At what thickness of a film with (100) faces does the minimum direct gap of MgZn3O4 (Imm2) come to 1.24 eV, within a tolerance of 0.02 eV? Calculations with PBEsol in VASP 6.6.1 are used to find out. Calculations for this entry are available only at 3.5, 5.2, 6.9 and 8.6 Å.

The opening run is made at 3.5 Å and comes out at 1.63 eV.

Too high at the extreme setting, so the next run moves inward. At 5.2 Å the result is 1.32 eV.

Since the target has not yet been reached, the search continues in the same direction to 6.9 Å, where the result is 1.31 eV.

That moved toward the target without reaching it. Going further, to 8.6 Å, gives 1.25 eV.

This result lies within the tolerance, and the search ends.

The table that follows lists each of these runs in turn, in the order they were made.

\begin{tabular}{lr}
\hline
thickness (Å) & minimum direct gap (eV) \\
\hline
3.5 & 1.63 \\
5.2 & 1.32 \\
6.9 & 1.31 \\
8.6 & 1.25 \\
\hline
\end{tabular}